Selecting from crystals of space group P2/m by minimum direct gap

Task: find which of 10 crystals of space group P2/m had a minimum direct gap of 4.353 eV, within 0.070 eV. The minimum direct gap was calculated with HSE06 in VASP, one candidate at a time. The crystal structures had been relaxed with r2SCAN before these calculations.

Candidates, with their mean atomic mass already known:

| candidate | mean atomic mass (u) |
|---|---|
| BaTiF6 | 37 |
| Bi4S3O3 | 98 |
| TaVO5 | 45 |
| Y2Sc2AlInN6 | 41 |
| BaSiF6 | 35 |
| ZrHf3S8 | 74 |
| Pb8SeS7 | 123 |
| Y6ScBN8 | 44 |
| YSc4GaN6 | 35 |
| Y4S3O3 | 50 |

Previous results for crystals of space group P2/m had shown that the minimum direct gap was mostly smaller where the mean atomic mass was higher. This was used to pick candidates. A first calculation on BaTiF6 gave a minimum direct gap of 2.904 eV. Result too low. Moved to a lower mean atomic mass with BaSiF6 (35 u): 4.352 eV. That matched the target of 4.353 eV within the tolerance, and the search among crystals stopped here.